For Ba2LaNbO6 (C2/m), we look for the strain along [100] under uniaxial stress that gives a density of 6.228 g/cm³, to within 0.005 g/cm³. Each run is an r2SCAN calculation in the unnamed plane-wave code. We can carry out runs at -2, -1, 0, +1 and +2 % and at no other settings.

At 0 %, the starting point, the result is 6.180 g/cm³. So far the value is too low. Physics gives a clear hint here: stretching a crystal usually lowers its density. Following that hint, we move to −2 % and obtain 6.231 g/cm³. This meets the tolerance, and no further runs are needed. For exactly 6.228 g/cm³, interpolation between the runs suggests a setting of about −1.88 %.